**Looking for the thickness of a hydrogen-capped film with (111) faces that gives Si (diamond) the wanted minimum direct gap**

At which thickness of a hydrogen-capped film with (111) faces does the minimum direct gap of Si (diamond) come to 2.01 eV, give or take 0.02 eV? We answer this with PBE runs in CP2K. All geometries had been relaxed with PBEsol before this step. The available settings are limited to 6.3, 9.4, 12.5 and 15.7 Å, and the answer must be sought among these.

The first run, at 12.5 Å, gives 1.73 eV.

Below target. A second run at 6.3 Å should show the direction. It gives 2.01 eV.

Close enough to 2.01 eV, so we're done.